The ionisation energy of WS2 (P6_3/mmc) as a function of number of layers

Using HSE06@PBE in GPAW, we look for the number of layers at which WS2 (P6_3/mmc) reaches an ionisation energy of 5.431 eV, allowing a deviation of 0.030 eV. Before these calculations, the structures were relaxed with a different method, rev-vdW-DF2. It is worth keeping in mind that the runs are limited to a fixed set of settings, namely 1, 2, 3 and 5 layers.

Our first run is at 5 layers. It gives 5.335 eV. Since the first run, made at the end of the range, gave a value that was too low, every setting that could raise it lies on the same side. We take 3 layers next and find 5.415 eV. Since this lies within the tolerance, no further runs are needed. In total the search took two runs.